Looking through crystals that contain sulfur for the right minimum direct gap

Among 10 crystals that contain sulfur, we are looking for a minimum direct gap of 2.357 eV, within 0.030 eV, calculating one candidate after another with PBE0@PBE in GPAW. For the geometry, we relied on structures relaxed earlier with PBE+D3(BJ).

The table gives the known mean atomic mass of each candidate.

| candidate | structure | mean atomic mass (u) |
|---|---|---|
| Re3S4Cl | P-1 | 90.29 |
| Sb4Te4SeS | Cm | 110.85 |
| W2Mo2SeS7 | Pm | 71.91 |
| Sn2SeS3 | P-3m1 | 68.76 |
| W4Se3S5 | Pm | 94.38 |
| HfSeS | Cm | 96.51 |
| W3MoS8 | P-6m2 | 75.33 |
| Sn2Se3S | Cm | 84.40 |
| GaInSeS | Pm | 73.89 |
| HfS3 | P2_1/m | 68.67 |

For crystals that contain sulfur, past results suggest that a smaller minimum direct gap usually comes with a higher mean atomic mass. We pick candidates with that in mind. The first candidate is HfSeS, and it gives 2.224 eV. That is too low, so we moved to a crystal with a lower mean atomic mass: W4Se3S5, at 94.38 u. It gives 2.347 eV. With that, we have found the crystal we wanted, and no further candidates need checking.